Sought is a crystal among 10 films that contain lithium whose ionisation energy is 5.58 eV (within 0.07 eV). Candidates are calculated one after the other with PBEsol, using GPAW.

The band gap of each candidate, known from earlier calculations, is listed in the table below.

```
candidate,crystal structure,film,band gap (eV)
Li3ICl2(110),I4/mmm,13.7 Å,4.659
Li2AgCl3(010),Immm,7.9 Å,2.963
NaLiGa2Te4(100),I-4,16.9 Å,1.482
LiBiTeSe(100),Pmn2_1,4.5 Å,1.222
NaLiAl2Se4(100),C222_1,9.1 Å,1.160
LiCuS2(100),Pnnm,5.8 Å,0.940
LiBr(10-10),wurtzite,3.6 Å,5.341
Li4PCl(11-20),R-3m,8.4 Å,1.348
LiCrPBr(11-20),P3m1,5.3 Å,0.292
KLiZnS2(100),I-4m2,7.8 Å,2.603
```

For films that contain lithium, earlier results indicate that the ionisation energy is mostly higher when the band gap is larger. This trend was applied when selecting candidates. Li4PCl(11-20) is calculated first, and its ionisation energy comes out as 3.98 eV. Too low a value is found, so the search moves to a larger band gap. For LiBr(10-10), with 5.341 eV, 7.22 eV is obtained. Fitting a straight line to the last two results gives a band gap of about 3.320 eV. So Li2AgCl3(010) is next, at 2.963 eV. Its result is 5.74 eV. Following a straight line through the last two results, a band gap of about 2.706 eV should fit. KLiZnS2(100), with 2.603 eV, is the nearest remaining and gives 5.41 eV. Search outcome: no match. According to the guiding rule and the values computed so far, the wanted crystal should have a band gap in the range 2.603 eV to 2.963 eV. No candidate left untested falls within this range. The closest value, 5.74 eV, was given by Li2AgCl3(010).